Which of 9 crystals of space group C2/m has a formation energy of -1.60 eV/atom, within 0.07 eV/atom? To answer this, PBEsol calculations are run in GPAW on one candidate after another.

The following table gives the mean atomic mass of each candidate, which is known beforehand.

```
candidate,mean atomic mass (u)
HfTa3O8,71
AlCu,45
Sc4InN5,36
Ge3Pb,106
Zr4CN3,52
MnCoPd2,82
Hf5P5O2,90
SbTeSe,109
SiGe2Sn3N8,46
```

Among crystals of space group C2/m, earlier results show that those with a higher mean atomic mass mostly also have a higher formation energy. This trend guided the choice of candidates. For SbTeSe, the first candidate, the formation energy is -0.12 eV/atom. With the result too high, HfTa3O8 is chosen next for its lower mean atomic mass of 71 u. It gives -2.80 eV/atom. A straight line through the last two results puts the target at a mean atomic mass of about 88 u. Of the remaining candidates, Hf5P5O2 comes nearest, with 90 u, and it gives -1.58 eV/atom. With this result the search is complete: this crystal is the one that was looked for, and it took three runs to find it.